### Adjusting the pressure to reach a required mean nearest-neighbour distance of TiAlBi2O6 (I4/m)

At which pressure does the mean nearest-neighbour distance of TiAlBi2O6 (I4/m) come to 2.008 Å, within 0.002 Å? This was determined from LDA calculations in VASP 6.6.1. The available settings are limited to 0, 3, 6 and 12 GPa.

A first calculation was made at 6 GPa, giving 1.998 Å.

The value so far is too low. Since pressure usually brings the atoms closer together, the next run uses 3 GPa, which gives 2.007 Å. With this, the tolerance is satisfied and the search was stopped.